At which biaxial strain in the (001) plane does the in-plane stress of Fe3O4 (Fd-3m) reach -2.07 GPa, within 0.40 GPa? We answer this with PBEsol calculations in Quantum ESPRESSO 7.5. The choice is limited to -1.6, -0.8, +0.8 and +1.6 %. A run at a setting in between is not possible.

We begin with +1.6 % and obtain 3.33 GPa. So far the result is too high. Because more stretching needs more tensile stress, the next setting is -0.8 %. It gives -1.92 GPa. It is within the tolerance. So two runs were enough to reach the target.